This section identifies a crystal among 8 crystals that contain silicon whose effective hole mass equals 0.33 mₑ within 0.08 mₑ. Each candidate is calculated in turn with PBE in VASP 6.6.1. Earlier calculations give the following values of band gap for the candidates.

| candidate | band gap (eV) |
|---|---|
| SiSn3C4 (Amm2) | 0.94 |
| Zr2SiSnO8 (I-4m2) | 3.40 |
| HfSi2GeO8 (P3m1) | 3.91 |
| Hf2SiSnO8 (Pc) | 2.81 |
| TiSiC2 (Cm) | 1.00 |
| SiGe4SnN8 (C2/m) | 1.21 |
| ZrSi2C3 (P6_3mc) | 0.65 |
| Hf3SiO8 (C2/m) | 2.73 |

In earlier results for crystals that contain silicon, crystals with a larger band gap mostly show a larger effective hole mass. The search relies on this trend.

1. We start with TiSiC2 and obtain an effective hole mass of 0.89 mₑ.
2. The result lies above the target, which points to ZrSi2C3 with its smaller band gap of 0.65 eV. It yields 0.31 mₑ.

This crystal is therefore the one we look for, and the search ends.